Reaching a set lattice parameter b in Zn2Sn2SbAs3 (C2) by changing the share of As replaced by P

Target: a lattice parameter b of 5.934 Å for Zn2Sn2SbAs3 (C2), with a tolerance of 0.008 Å. We vary the share of As replaced by P and calculate each case with SevenNet-0 in SevenNet 0.13.0. Any run has to use one of 0, 33.3, 66.7, 83.3 and 100 %. Settings in between are not available.

At 66.7 % the result is 5.964 Å.
That is too high. One run does not tell us which way to go, so we try 100 % next and get 5.894 Å.
The linear estimate from the last two runs is about 81 %. The nearest setting we can use is 83.3 %: 5.930 Å.
That is inside the tolerance. No further runs are needed.